The task is to find, among 10 crystals that contain aluminium, one whose formation energy is -0.772 eV/atom to within 0.090 eV/atom. Each candidate is calculated in turn with rSCAN in VASP. For each candidate, the volume per atom is available from earlier calculations, as listed here.

| candidate | volume per atom (Å³) |
|---|---|
| Mg2AlTl (F-43m) | 22.39 |
| AlGaInSb3 (P3m1) | 31.17 |
| AlGaInP3 (P3m1) | 22.04 |
| AlGaInAs3 (P3m1) | 24.64 |
| InAlN2 (P3m1) | 12.90 |
| Al3Sb2As (I-4m2) | 27.19 |
| AlInBi2 (P3m1) | 35.62 |
| AlGaAg2O4 (C2/m) | 10.87 |
| LaAlO3 (cubic perovskite) | 10.78 |
| TaAlGe2O6 (P4/mmm) | 11.43 |

Among crystals that contain aluminium, a larger volume per atom mostly goes with a higher formation energy, according to earlier results. This helps us choose the next candidate.

Starting with TaAlGe2O6, we find a formation energy of -2.140 eV/atom.

We are below the target, so we move to AlGaInP3, with a larger volume per atom of 22.04 Å³. Its result is -0.520 eV/atom.

The result is above the target. The next candidate should have a smaller volume per atom, so we take InAlN2 (12.90 Å³) and obtain -0.789 eV/atom.

This crystal meets the requirement, and we stop here after three runs.